Finding the biaxial strain in the (0001) plane that gives MoP (NiAs type) a target density

We want the density of MoP (NiAs type) to come to 7.63 g/cm³, give or take 0.02 g/cm³, and we look for the biaxial strain in the (0001) plane that does this. Each run is an LDA calculation in GPAW. Our choice is restricted to -2, -1, 0, +1 and +2 %, because these are the only settings at which a run can be done.

The starting run at -1 % comes out at 7.67 g/cm³.
At this point the value is too high. Recall that stretching a crystal usually lowers its density. Following this, we move to 0 %, which gives 7.57 g/cm³.
Between -1 % and 0 % there is no further setting to try, and neither of them comes within the tolerance of the target, even though 7.63 g/cm³ lies between their results. The closer one is -1 %, giving 7.67 g/cm³. Drawing a straight line between the two results, the target is reached at about -0.6 %.